We require the biaxial strain in the (0001) plane that brings the minimum direct gap of ZnS (P6_3mc) to 2.08 eV (tolerance 0.01 eV). Runs were made with GPAW at the PBE level. Structural relaxation was carried out separately, with PBEsol, prior to these calculations. Runs are limited to -1.6, -0.8, 0, +0.8 and +1.6 %, and no intermediate settings are available.

Starting at 0 %, the value obtained is 2.24 eV.

This is too high, and a single run does not show which way to go, so a second run was made at -1.6 %. It gives 2.26 eV.

Wrong direction: the next run was therefore at +1.6 %, on the opposite side, and gives 2.09 eV.

The result is within tolerance of the target of 2.08 eV, and the search closes here.